The aim was to find the biaxial strain in the (001) plane at which the density of In4P3N (P-43m) reached 4.96 g/cm³, within 0.01 g/cm³. Each run was a PBE calculation in VASP 6.6.1. No runs were possible at settings other than -1.6, -0.8, 0, +0.8 and +1.6 %.

The search began at 0 %, which gave 5.00 g/cm³. At this point the result was too high. It is known that stretching a crystal usually lowers its density, so the search moved to +1.6 %. This gave 4.93 g/cm³. A straight line through the last two runs reached the target at about +0.91 %. The nearest available setting was +0.8 %, which gave 4.96 g/cm³. That value was close enough to 4.96 g/cm³, and the search stopped there, having taken three runs.